Searching crystals that contain arsenic for a crystal of given elastic constant C12

Which of 9 crystals that contain arsenic has an elastic constant C12 of 81 GPa, within 2 GPa? The elastic constant C12 is computed one candidate at a time with MACE-MPA-0 in MACE. Each candidate's mean nearest-neighbour distance, from earlier calculations:

```
candidate   structure  mean nearest-neighbour distance (Å)
AlGa2AsN2        P3m1                                2.041
Al2Ga2AsN3        R3m                                2.018
Al8Sb4As3P        R3m                                2.496
RbMg2AsSe       I-4m2                                2.686
Al6AsP2N3        P3m1                                2.056
SrNbAsO6         P312                                1.964
Sb7As             R3m                                2.838
Cd2AsCl          R-3m                                2.848
Sc2AsSe          R-3m                                2.718
```

For crystals that contain arsenic, previous calculations show mean nearest-neighbour distance and elastic constant C12 mostly moving in opposite directions: a larger mean nearest-neighbour distance, a lower elastic constant C12. The choice follows from that. First up: SrNbAsO6, giving 103 GPa. Too high. A larger mean nearest-neighbour distance should help, so Al6AsP2N3 (2.056 Å) comes next and yields 82 GPa. This crystal fits, so the search stops.